At which pressure does the minimum direct gap of CsAu (CsCl type) reach 1.31 eV, within 0.05 eV? Calculations with r2SCAN in VASP answer this. We are restricted to the settings 0, 2, 4, 6 and 8 GPa, since these are the only ones for which calculations can be run.

The search starts at 0 GPa, where the calculation gives 1.88 eV. The first run used a setting at one end of the available range, and its value came out too high. Only the settings on one side of it therefore remain, and the next is 2 GPa, which gives 1.55 eV. A linear estimate from the last two runs places the target near 3.5 GPa. We take the nearest available setting, 4 GPa, and obtain 1.31 eV. That is within the tolerance, and the search stops here.